### Search over biaxial strain in the (10-10) plane for a set density of Co3PdSi4 (R3)

The question is which biaxial strain in the (10-10) plane brings the density of Co3PdSi4 (R3) to 6.95 g/cm³, within 0.01 g/cm³. Calculations with PET-OMat-S in UPET answer it. The set of possible settings is limited to -2, -1, 0, +1 and +2 %.

The search starts at 0 %. The result is 7.02 g/cm³. So far the result is too high. Since stretching a crystal usually lowers its density, the next setting is +2 %. It gave 6.87 g/cm³. Fitting a straight line to the last two points puts the target at about +0.9 %. The run at +1 %, the nearest option, gives 6.95 g/cm³. The search is done. The setting +1 % gives 6.95 g/cm³, which meets the target.